The band gap of Cs2SnCl6 (Fm-3m) as we varied the share of Cl replaced by Br

What we set out to find was the share of Cl replaced by Br that brought the band gap of Cs2SnCl6 (Fm-3m) to 2.821 eV within 0.080 eV, using HSE06@PBE calculations in GPAW. The structures we used had already been relaxed with PBEsol, a different method from the one used here. Only the settings 0, 16.7, 50, 83.3 and 100 % are admissible for the calculations.

To begin with we ran at 16.7 %, and the result was 3.438 eV. Since the result was too high and one run said nothing about the direction, the next run went at 0 %. It came out at 3.989 eV.

Joining the last two results with a straight line pointed to about 35 % for the target. The run at 50 %, the nearest available setting, gave 2.785 eV. That was within the tolerance, so we stopped there.